Tuning the mean nearest-neighbour distance of AlInAs2 (R3m) by strain along [0001] under uniaxial stress

The target is a mean nearest-neighbour distance of 2.485 Å for AlInAs2 (R3m), with a tolerance of 0.001 Å. The setting varied is the strain along [0001] under uniaxial stress. Each run uses PET-OMAD-S in UPET. Runs were possible only at the settings -3.6, -2.4, -1.2 and 0 %.

The first run, at 0 %, gives 2.508 Å.

The value obtained so far is too high. Since stretching a crystal usually moves its atoms apart, the search moves to -2.4 %. This run gives 2.492 Å.

Fitting a straight line to the last two runs points to about -3.5 %. We take -3.6 % as the nearest option. The result is 2.485 Å.

This is close enough to the target value of 2.485 Å. The search therefore ends.